Which strain along [001] under uniaxial stress brings the volume per atom of CoNi3B2 (Fmm2) to 8.646 Å³ within 0.010 Å³? Runs with PBE in VASP 6.6.1 answer this. Calculations exist for -3, -1.5, 0, +1.5 and +3 % and for no other settings.

The first run, at +1.5 %, gives 8.802 Å³.

The value so far is too high. Since stretching a crystal usually gives it more volume, the next setting is 0 %. It gives 8.748 Å³.

A straight line through the last two runs reaches the target near -2.8 %. The closest available setting is -3 %, which gives 8.644 Å³.

The value is close enough. The search ends after three runs.

All runs described above are listed here in order.

```json
[
  {"strain (%)": 1.5, "volume per atom (Å³)": 8.802},
  {"strain (%)": 0, "volume per atom (Å³)": 8.748},
  {"strain (%)": -3, "volume per atom (Å³)": 8.644}
]
```